In this example we had 9 crystals of space group P-3m1 that contain nitrogen and wanted to find one with a density of 5.515 g/cm³, within 0.200 g/cm³. We calculated the density with PET-OMat-S in UPET, one candidate at a time. For every candidate, the mean atomic mass was known in advance. It is given in the table below.

| candidate | mean atomic mass (u) |
|---|---|
| Zr3CN2 | 52.3 |
| TiMo2N3 | 47.0 |
| ScAlBN3 | 20.8 |
| Hf4Al2CN | 99.2 |
| HfVN2 | 64.4 |
| ZrWMo2N4 | 65.4 |
| TiNb2N3 | 45.9 |
| HfTi2CN2 | 52.4 |
| ScGaN2 | 35.7 |

We used a trend seen in earlier results for crystals of space group P-3m1 that contain nitrogen: those with a higher mean atomic mass mostly had a higher density. This guided which candidate we picked. We started with Hf4Al2CN. Its density was 10.124 g/cm³. We were above the target. Following the rule of thumb, we tried HfTi2CN2, whose mean atomic mass of 52.4 u is lower. The result was 8.206 g/cm³. The last value was too high, so we looked for a lower mean atomic mass. With 20.8 u, ScAlBN3 fit, and it gave 3.299 g/cm³. From a linear estimate through the last two points, the target lay near a mean atomic mass of 35.1 u. The nearest candidate left was ScGaN2, with 35.7 u. Its result was 5.554 g/cm³. That was close enough, and we had found the crystal we were after.